The effective hole mass was to come to 1.878 mₑ, within 0.060 mₑ, for one of 8 crystals of space group C2/c that contain sulfur. The candidates were calculated singly with r2SCAN in VASP.

Earlier calculations had already given the band gap of every candidate. These values are listed below.

\begin{tabular}{lr}
\hline
candidate & band gap (eV) \\
\hline
CsGaS2 & 3.764 \\
LaNbS4 & 0.788 \\
YTaS4 & 0.843 \\
HfPt2SnS8 & 1.090 \\
AgSbS2 & 1.585 \\
K2As4S7 & 2.001 \\
KSbS2 & 1.791 \\
HfSnS4 & 1.212 \\
\hline
\end{tabular}

For crystals of space group C2/c that contain sulfur, a larger band gap had mostly gone with a larger effective hole mass in earlier results, and this was used to decide which candidate to try.

1. First, HfSnS4 was calculated: 1.508 mₑ.
2. Being too low, the result pointed to a larger band gap. K2As4S7 (2.001 eV) was calculated next and gave 1.572 mₑ.
3. The result was too low. Next came CsGaS2, with a larger band gap of 3.764 eV, which gave 2.172 mₑ.

Across three runs, the best result was 2.172 mₑ, obtained for CsGaS2. The results and the rule guiding the search indicated that the wanted crystal should have a band gap between 2.001 eV and 3.764 eV. Since no untried candidate lay in that range, the search was ended there.